Calculations with Stillinger-Weber in LAMMPS were run for ZnCd2Te3 (I-4m2) to find the biaxial strain in the (001) plane giving a density of 6.000 g/cm³, within 0.009 g/cm³. Only the settings -3, -2, -1 and 0 % were accessible to the calculations.

We started at 0 %, which gave 5.822 g/cm³. Because stretching a crystal usually lowers its density, a value that was too low pointed towards -2 %. The run at -2 % gave 5.937 g/cm³. From the last two runs, a linear estimate placed the target near -3.1 %. We used the closest available setting, -3 %, and obtained 5.997 g/cm³. With this result inside the tolerance, the search was complete after three runs.